## The band gap of crystals of space group Imm2 and the search for a set value

The task: find, among 8 crystals of space group Imm2, one with a band gap of 0.160 eV, to within 0.010 eV. Each candidate is calculated separately with PBEsol in VASP.

The mean atomic mass is already known for each candidate. The table lists it.

| candidate | mean atomic mass (u) |
|---|---|
| TiRuMo2CN | 61.1 |
| ZrHfNbN3 | 67.4 |
| Hf2Mo3SiCN3 | 72.7 |
| Ti5NiSi3Ge3 | 50.0 |
| Mg5ZnCdSe7 | 60.9 |
| CsLiGe2 | 71.3 |
| Ba3SrNi4O8 | 53.9 |
| LuYAl2O6 | 41.4 |

Earlier results for crystals of space group Imm2 show that a higher mean atomic mass mostly goes with a smaller band gap. This guides the choice.

First candidate: LuYAl2O6. Result: 4.459 eV. Since the result is too high, we choose a crystal with a higher mean atomic mass. This is Hf2Mo3SiCN3, at 72.7 u. Its result is 0.000 eV. A straight line through the last two results puts the target at a mean atomic mass of about 71.6 u. Of the remaining candidates, CsLiGe2 comes nearest (71.3 u). It gives 0.153 eV. This is the crystal we wanted. It took three runs.